For NiSi2 (fluorite), the uniaxial stress depends on the strain along [001] under uniaxial stress. This search finds the strain along [001] under uniaxial stress that gives a uniaxial stress of 2.594 GPa, within 0.300 GPa. The calculations are done with MACE-MPA-0 in MACE 0.3.16. The available settings are limited to -2.4, -1.2, +1.2 and +2.4 %.

The starting setting is -2.4 %. The calculated value there is -2.774 GPa. The current value is too low. It is known that more stretching needs more tensile stress. The search therefore moves to -1.2 %, which gives -1.391 GPa. The linear estimate through the two latest points is +2.3 %. Rounded to an available setting, this is +2.4 %. The calculation there gives 2.782 GPa. This meets the tolerance. The workflow ends the search.